The biaxial strain in the (110) plane is sought at which MgZn2O3 (I-4m2) has a volume per atom of 11.679 Å³ (tolerance 0.008 Å³). Runs are done with LDA in CP2K. The search is confined to -1, 0, +1 and +2 %, since runs are possible at these settings only.

A first run at 0 % gives a value of 11.586 Å³. Status: the value is too low. It is known that stretching a crystal usually gives it more volume. Setting +2 % lies on the side this indicates, and its result is 11.675 Å³. This agrees with the target within tolerance, which ends the search.